Take 13 crystals that contain gallium. We're looking for a volume per atom of 23.53 Å³, to within 0.50 Å³. We compute one candidate at a time, with PBEsol in Quantum ESPRESSO.

We don't have to calculate the mean atomic mass. It's already known for every candidate:

| candidate | structure | mean atomic mass (u) |
|---|---|---|
| Al2GaB3N6 | P31m | 20.01 |
| CaGa2 | R-3m | 59.84 |
| Ga2InN3 | P6_3mc | 49.38 |
| ZrHfGa | Ima2 | 113.15 |
| Al2Ga2SbAs3 | Pm | 67.49 |
| MgGaAu2 | P6_3/mmc | 121.99 |
| AlGaP2O8 | C2 | 23.89 |
| Al2GaInSe6 | Pm | 71.23 |
| AlGaInAs3 | P3m1 | 72.72 |
| Ga2InB2P5 | I-4m2 | 43.08 |
| AlGaCO | P3m1 | 31.18 |
| Sc3GaInN5 | I4mm | 38.94 |
| AlGaIn2P4 | P-4m2 | 56.28 |

Here is a useful trend. Among crystals that contain gallium, when the mean atomic mass is higher, the volume per atom is mostly larger too. Earlier results show this. We follow it. We start with AlGaCO. Its volume per atom comes out at 11.95 Å³. Too low. So next we want a higher mean atomic mass. That's AlGaInAs3, at 72.72 u. It gives 24.54 Å³. A linear estimate from the last two results says: mean atomic mass near 69.39 u. The nearest candidate left is Al2GaInSe6, with 71.23 u. Result: 25.78 Å³. The rule of thumb didn't hold for Al2GaInSe6. Its result is further from the target. The mean atomic mass alone doesn't decide it. We carry on. A result above the target calls for a crystal with a lower mean atomic mass. The next candidate, CaGa2 (59.84 u), gives 23.59 Å³. That is within the tolerance of the target. So we have found it, after four runs.